This workflow searches for the pressure that brings the volume per atom of Fe3Co3Ni2 (Pmmm) to 10.42 Å³ (tolerance 0.02 Å³). Each run is a PBEsol calculation in VASP. The workflow supports runs at the following settings only: 0, 2, 4 and 6 GPa.

Starting at 0 GPa gives a value of 10.66 Å³.

At this point the result is too high. It is known that pressure lowers the volume per atom, so the search moves to 4 GPa, obtaining 10.47 Å³.

The change was in the right direction but too small, so we go further, to 6 GPa, which yields 10.38 Å³.

The search ends without a match. Settings 4 GPa and 6 GPa are adjacent and bracket 10.42 Å³, yet both results fall outside the tolerance. Of the two, 6 GPa comes closest with 10.38 Å³, and linear interpolation places the target at roughly 5.1 GPa.